# Finding a target effective hole mass among crystals that contain arsenic

This search covers 12 crystals that contain arsenic. The target is an effective hole mass of 1.51 mₑ, within 0.05 mₑ. We run PBE in SIESTA for one candidate at a time.

We already know the band gap of every candidate from earlier calculations:

```
candidate,structure,band gap (eV)
Sc4CdAs4S,R3m,1.410
NbAsO4,Pmn2_1,2.780
Al5Ga2InAs6P2,Pm,1.154
CsY2AsC,P4mm,0.407
K2Be2BiAs,P-6m2,0.342
Al4In4SbAs3P4,R3m,0.764
Al5As2P3,R3m,1.409
Tl3AsS3,R3m,1.200
Al3As2P,I-4m2,1.532
Al4As3P,P-43m,1.417
Ga3AlAs4,R3m,0.345
Al4SbAs2P,Cm,1.031
```

For crystals that contain arsenic, earlier results show that a larger band gap mostly goes with a larger effective hole mass. We use this to pick the next candidate.

1. The first candidate is Ga3AlAs4. The calculation gives 0.08 mₑ.
2. This falls short. We try Al3As2P, with a larger band gap of 1.532 eV. It gives 0.26 mₑ.
3. The result is too low. Next comes a crystal with a larger band gap. We take NbAsO4 (2.780 eV) and get 1.54 mₑ.

This matches the target of 1.51 mₑ. The search ends here.